Using Quantum ESPRESSO 7.5 with PBEsol, runs for HfSi4GeN8 (Pm) at different values of strain along [010] under uniaxial stress are made until the band gap comes within 0.01 eV of 2.65 eV. Available settings for the runs: 0, +0.75, +1.5 and +2.25 %, and no others.

Run 1, at 0 %, comes out at 2.74 eV. With the starting run at the edge of the range and its value too high, all remaining candidates lie on one side. Result for +0.75 %: 2.72 eV. Going further in the same direction, to +2.25 %, gives 2.63 eV, since the last step did not go far enough. Results at +0.75 % and +2.25 % fall on either side of the target, so the search moves to +1.5 %, between them, and gets 2.68 eV. Search ends without a match. The target of 2.65 eV lies between the results for +1.5 % and +2.25 %, which are neighbouring settings, but neither is within tolerance. Closest is +2.25 % at 2.63 eV. A straight line between the two results reaches the target at about +1.95 %.

The table below collects every run so far, in order of execution.

```
strain (%)  band gap (eV)
0                    2.74
0.75                 2.72
2.25                 2.63
1.5                  2.68
```